The question is at which strain along [100] under uniaxial stress the mean nearest-neighbour distance of PbZrO3 (Amm2) reaches 2.078 Å, within 0.001 Å. Calculations with PET-OMAD-S+D3(BJ) in UPET answer it. No runs can be made at settings other than -2.4, -1.6, -0.8 and 0 %.

The search starts at 0 %. The result is 2.090 Å. Status: the value is too high. Known relation: stretching a crystal usually moves its atoms apart. Next setting: -1.6 %. Result: 2.082 Å. By a straight line through the last two points, the target lies near -2.40 %. -2.4 % is the nearest setting available. It yields 2.078 Å. This matches the target of 2.078 Å closely enough. The search ends.